Goal: find the strain along [111] under uniaxial stress at which the band gap of CdS2 (Pa-3) equals 1.03 eV to within 0.01 eV. Method: optB88-vdW calculations in CP2K 2026.2. Only the following settings can be used in a run: 0, +1, +2 and +3 %.

Starting at +1 %, the calculation gives 1.10 eV.

Too high. A single run does not say which way to change the setting, so the next run is at +2 %. It gives 1.07 eV.

The linear estimate from the last two runs is about +3.3 %. At +3 %, the nearest available setting, the result is 1.03 eV.

This is within the tolerance, so the search ends.